Search over biaxial strain in the (0001) plane for a wanted maximum atomic spin moment of MnFe2 (CdI2 type)

Which biaxial strain in the (0001) plane gives MnFe2 (CdI2 type) a maximum atomic spin moment of 2.03 μB within 0.01 μB? Runs with PBE in VASP answer this. The available settings are limited to -1.5, -0.75, 0, +0.75 and +1.5 %.

At +1.5 %: 2.10 μB.

+0.75 % is tried next, as the first run, made at the outermost setting, came out too high and left settings on one side only. Result: 2.08 μB.

Right direction, not far enough. Next 0 %: 2.05 μB.

By a straight line through the last two runs, the target lies at about -0.50 %. Run at -0.75 %, the nearest available: 2.03 μB.

The search is complete after four runs, as this result lies within tolerance.